This search concerns WMoN2 (Pmm2): which shear strain between [010] and [100] gives a Fermi velocity of 5.1 ×10⁵ m/s, within 0.1 ×10⁵ m/s? Each run is a PBEsol calculation in GPAW 26.7.0. We can only run the calculations at 0, +2.25, +4.5 and +6.75 %.

The first run, at 0 %, gives 5.6 ×10⁵ m/s. The value from the first run, made at the extreme setting, is too high. With only one direction left, we take +2.25 % next. The result is 5.5 ×10⁵ m/s. We keep going in the same direction, to +4.5 %, since the last step did not go far enough. The result is 5.4 ×10⁵ m/s. The step helped but was too small. A run further along, at +6.75 %, gives 5.2 ×10⁵ m/s. The value lies within the tolerance of the target, so no further runs are needed.